### A target effective electron mass among crystals that contain germanium

This search goes through 8 crystals that contain germanium one at a time, calculating the effective electron mass with mBJ in VASP, until one reaches 0.332 mₑ within 0.008 mₑ. Before the calculations, the structures were relaxed using PBEsol.

From earlier calculations, the candidates have the following band gaps:

```
candidate    structure  band gap (eV)
Mg3In2GeO8          Cm            3.8
ZrSiGePbO8          P2            2.7
Ge2SiN4         P2_1/m            4.3
BeGeAsP     I2_12_12_1            1.3
TaAlGe2O6        Fm-3m            2.9
HfGeO4        P2_12_12            4.8
Hf2SiGeO8          I-4            6.4
SiGe3As4O2          P1            1.1
```

The choice is guided by earlier results for crystals that contain germanium: in these, a larger band gap usually comes with a larger effective electron mass.

1. The first candidate is ZrSiGePbO8, with an effective electron mass of 0.491 mₑ.
2. The value is too high, so the next candidate, BeGeAsP, has a smaller band gap (1.3 eV). It yields 0.394 mₑ.
3. The result is above the target, so we moved to SiGe3As4O2, whose band gap is smaller at 1.1 eV. It gives 0.329 mₑ.

That identifies the crystal sought, and no further candidates are needed.